Among 13 films with (100) faces, the aim is a work function of 4.476 eV (tolerance 0.050 eV). Candidates are calculated one by one using PBEsol in GPAW 26.7.0.

Earlier calculations give the mean nearest-neighbour distance of each candidate:

| candidate | crystal structure | film | mean nearest-neighbour distance (Å) |
|---|---|---|---|
| PdGe(100) | Pnma | 11.4 Å | 2.487 |
| W3Si5Ge(100) | Fmm2 | 6.8 Å | 2.532 |
| PtSi(100) | Pnma | 5.6 Å | 2.377 |
| Al6Ga(100) | C2/m | 9.4 Å | 2.787 |
| ZrHfSiGe(100) | Pmn2_1 | 5.7 Å | 2.574 |
| NbNi3(100) | Pmmn | 4.2 Å | 2.425 |
| NbW(100) | Cmmm | 11.2 Å | 2.698 |
| WMoN2(100) | Imm2 | 8.5 Å | 2.106 |
| FeB2(100) | Pnma | 9.6 Å | 1.804 |
| Be3Ni(100) | I4/mmm | 4.7 Å | 2.165 |
| LaCu2Ge2(100) | I4/mmm | 6.3 Å | 2.555 |
| CoAuSiGe(100) | Pmn2_1 | 3.6 Å | 2.284 |
| SrPtGe3(100) | I4mm | 9.0 Å | 2.630 |

Guided by earlier results for films with (100) faces, in which the work function is mostly smaller where the mean nearest-neighbour distance is larger, the search proceeds accordingly. The first candidate is PtSi(100), with a work function of 5.182 eV. This is too high, so a crystal with a larger mean nearest-neighbour distance follows: Al6Ga(100), with 2.787 Å. It gives 4.066 eV. The last two results, joined by a straight line, point to a mean nearest-neighbour distance of roughly 2.636 Å. SrPtGe3(100), with 2.630 Å, is nearest among those left and returns 4.020 eV. The rule of thumb fails for SrPtGe3(100), whose result moved away from the target. The mean nearest-neighbour distance alone does not decide the outcome. Since the value lies below the target, we choose NbNi3(100), a crystal with a smaller mean nearest-neighbour distance (2.425 Å). It returns 4.887 eV. Linear estimation gives a mean nearest-neighbour distance of about 2.522 Å for the target. Among the candidates left, W3Si5Ge(100) lies nearest at 2.532 Å, and its result is 4.429 eV. No further candidates need to be examined, since this crystal meets the tolerance.